Suppose we need a crystal with a minimum direct gap of 3.87 eV, within 0.10 eV, from a set of 12 crystals of space group R3m. Calculations with r2SCAN in Quantum ESPRESSO are done for one candidate after another. The crystal structures had been relaxed beforehand with PBE.

The candidates and their known mean atomic mass are these:

```
candidate   mean atomic mass (u)
Mg2Zn2HgO5                    46
KNbO3                         36
ZnS                           49
NaNbO3                        33
KNaNb2O6                      34
NaCu3SO                       44
RbClO3                        34
BaTiO3                        47
KBrO3                         33
Mg2Zn2CdO5                    37
KIO3                          43
Cu3AuSO                       73
```

In earlier results for crystals of space group R3m, the mean atomic mass and the minimum direct gap mostly move in opposite directions, those with a higher mean atomic mass having a smaller minimum direct gap. We follow this trend in choosing. A first calculation for Cu3AuSO yields a minimum direct gap of 1.34 eV. This is too low, so we turn to a crystal with a lower mean atomic mass: ZnS, with 49 u. It gives 2.55 eV. The value lies below the target, so the next candidate should have a lower mean atomic mass. We choose Mg2Zn2CdO5 (37 u) and obtain 1.27 eV. With Mg2Zn2CdO5 the result moved away from the target, so the mean atomic mass does not account for everything. Being below the target, this points to a lower mean atomic mass, so we try NaNbO3 at 33 u. It yields 3.86 eV. The result agrees with 3.87 eV within the tolerance, so this is the crystal that was sought.